## Selecting, from crystals that contain gallium, a crystal of given band gap

This section searches 13 crystals that contain gallium for one whose band gap equals 1.331 eV, allowing a deviation of 0.080 eV. Each candidate is calculated separately in the unnamed code with PBEsol. The formation energy of each candidate is known from earlier calculations and is listed in the following table.

| candidate | formation energy (eV/atom) |
|---|---|
| HfZn3Al2Ga (C2/m) | -0.1580 |
| Al2GaInS6 (R3) | -0.8337 |
| Ti2GaN (R3m) | -1.3196 |
| Ga3AsP2 (Cc) | -0.3757 |
| ScGa2BN4 (Cm) | -0.7023 |
| Zn2GaIn3O8 (R-3m) | -1.6156 |
| Ga2CO (R3m) | -0.4727 |
| Ga2Ru (P4/mmm) | -0.3065 |
| Ga2GeO5 (C2/c) | -1.8188 |
| Ga5InAs6 (P3m1) | -0.2651 |
| MgScGaSnN4 (Pm) | -0.7338 |
| ScGa2Cu3O6 (C2/m) | -1.6951 |
| AlGa2InAsN3 (Cm) | -0.2789 |

For crystals that contain gallium, previous results suggest that the formation energy and the band gap tend to move in opposite directions: those with a higher formation energy mostly have a smaller band gap. This serves as a guide in the present search.

The first candidate is Ga5InAs6, with a band gap of 0.000 eV. To raise the result, a candidate with a lower formation energy is selected, namely Ti2GaN (-1.3196 eV/atom). It yields 0.000 eV. The result is below the target, which points to a crystal with a lower formation energy. For Ga2GeO5, with a formation energy of -1.8188 eV/atom, the value obtained is 2.587 eV. The straight line defined by the last two results reaches the target at a formation energy of approximately -1.5764 eV/atom. The next calculation is therefore made for Zn2GaIn3O8, whose formation energy of -1.6156 eV/atom is closest, and gives 1.403 eV. Zn2GaIn3O8 meets the target with 1.403 eV, after four runs.